The lattice parameter a of SnO (Cmce) is to be brought to 4.621 Å, within 0.002 Å. The required pressure is found by runs with rev-vdW-DF2, done in VASP. The runs are limited to 0, 2, 4 and 6 GPa.

The starting point is 0 GPa. There, 4.600 Å is found.

Too low a value was returned by the first run. That run had been made at an extreme setting. For this reason the remaining candidates all lie on one side, and 4 GPa is taken next. The result is 4.620 Å. The tolerance is met, so no further runs are needed.